## Target mean nearest-neighbour distance of ZnSe (wurtzite): search over pressure

For ZnSe (wurtzite), the pressure is to be found at which the mean nearest-neighbour distance equals 2.398 Å to within 0.002 Å. The question is answered by calculations with LDA, using Quantum ESPRESSO. No settings other than 0, 1, 2, 3 and 4 GPa were considered in the calculations.

The first run, at 0 GPa, gives 2.410 Å. The next run used 2 GPa, which gave 2.389 Å. This setting was chosen on the side indicated by physics, since pressure usually brings the atoms closer together and the preceding value was too high.

A straight line through the last two runs reaches the target at about 1.1 GPa. The nearest available setting is 1 GPa, which gives 2.399 Å. The target 2.398 Å is thereby reached within the tolerance, and no further runs were made.

All runs described above are listed in the table below, in the order in which they were carried out.

| pressure (GPa) | mean nearest-neighbour distance (Å) |
|---|---|
| 0 | 2.410 |
| 2 | 2.389 |
| 1 | 2.399 |